The aim is to find, among 13 crystals of space group R3m, a crystal whose band gap is 2.5 eV within 0.1 eV. Each candidate is calculated in turn with HSE06@PBE in GPAW. The crystal structures were relaxed beforehand with PBE.

The table gives the mean atomic mass, already known, for every candidate.

```
candidate,mean atomic mass (u)
Cd2SeS,83.96
HfPbO3,86.74
Cs2PtI3Cl3,105.33
CaMgPI,55.56
Zr2Rh2BiSb,119.83
InAlN2,42.45
Ga3PO7,32.01
Rb3KSeS4,55.86
MgCdSe2,73.66
CdPbS2,95.93
GeSnTeSe,99.48
KNbO3,36.00
BaCdSO,74.45
```

Earlier results for crystals of space group R3m link mean atomic mass and band gap: where the mean atomic mass is higher, the band gap is mostly smaller. This rule guides the search.

Calculated first, KNbO3 gives a band gap of 4.3 eV. That lies above the target. Choosing a higher mean atomic mass leads to BaCdSO, at 74.45 u, which gives 2.6 eV. It is therefore the crystal that was sought, and no further candidates need checking.